Which thickness of a film with (100) faces brings the electron affinity of SrAlGaSe4 (P4/nbm) to 4.351 eV, give or take 0.030 eV? The answer comes from LDA calculations in VASP. All structures were first relaxed with HSE06, and these relaxed structures were used here. The data set covers 3.8, 7.7, 11.5 and 15.3 Å and no intermediate settings.

The first run, at 3.8 Å, gives 3.667 eV. A first run at the edge of the range gave a value that was too low. Because settings remain on one side only, 7.7 Å is tried next. It gives 3.971 eV. The last step went the right way but not far enough, so the next run goes further, to 15.3 Å. It gives 4.331 eV. With the target of 4.351 eV met within the tolerance, the search ends.